Calculations with LDA in CP2K were used to find the biaxial strain in the (001) plane that brings the density of states near the Fermi level of Ti7NiSi8 (Pm) to 0.609 states/eV per atom within 0.005 states/eV per atom. The calculations used crystal structures that had been relaxed with r2SCAN. Calculations are available only at -2.4, -1.2, 0, +1.2 and +2.4 %.

The initial calculation at 0 % yields 0.594 states/eV per atom. Since the result falls short of the target and one run does not indicate the direction, a second calculation was made at +2.4 %. It yields 0.634 states/eV per atom. Drawing a straight line through the last two points places the target at about +0.9 %. The run at +1.2 %, the nearest available setting, gives 0.621 states/eV per atom. The results at the neighbouring settings 0 % and +1.2 % enclose the target of 0.609 states/eV per atom, and both miss it by more than the tolerance. The closest value, 0.621 states/eV per atom, belongs to +1.2 %. Linear interpolation places the target near +0.7 %.